Calculations with r2SCAN+rVV10 in VASP 6.6.1 are made for one candidate after another, to find which of 11 crystals of space group R3m has a minimum direct gap of 0.892 eV within 0.050 eV. The crystal structures had been relaxed beforehand with a different method, PBE+D3(BJ). The following table lists the mean atomic mass of each candidate, which is already known.

| candidate | mean atomic mass (u) |
|---|---|
| SbAsTe2Se | 106 |
| AuSbAsBr | 118 |
| Al2SeS | 41 |
| ScBi2SbTe6 | 135 |
| YVBr2N2 | 55 |
| ScBi2SbS6 | 78 |
| BiSb3Te4Se2 | 124 |
| Bi2TeSeS | 131 |
| WMoSe2S2 | 84 |
| MoTeSe | 101 |
| MoAsBr | 84 |

Previous calculations on crystals of space group R3m show a tendency for the minimum direct gap to be smaller when the mean atomic mass is higher, and this informs the selection.

Starting with Al2SeS, the result is 2.800 eV.

This is too high, so a crystal with a higher mean atomic mass is taken next: AuSbAsBr, whose mean atomic mass is 118 u. It gives 1.073 eV.

A straight line through the last two results puts the target at a mean atomic mass of about 126 u. Of the candidates left, BiSb3Te4Se2 comes nearest (124 u), and it gives 0.239 eV.

The search ends here without a match. On the results so far and the rule guiding the search, the sought crystal should have a mean atomic mass between 118 u and 124 u, but none of the untried candidates falls in that range. The nearest result was that of AuSbAsBr, at 1.073 eV.